Calculations with PBEsol in GPAW 26.7.0 were used to find the biaxial strain in the (001) plane at which the volume per atom of PtSn4 (Ccce) came to 23.617 Å³, to within 0.020 Å³. Runs were available for 0, +0.5, +1 and +1.5 %, and only for these.

The search began at +1.5 %, which gave 23.756 Å³. It is known that stretching a crystal usually gives it more volume. With the value too high, +0.5 % was chosen next and gave 23.454 Å³. A straight line through the last two runs reached the target at about +1.04 %. The nearest available setting was +1 %, which gave 23.604 Å³. With this the target of 23.617 Å³ was met within the tolerance, and the search stopped.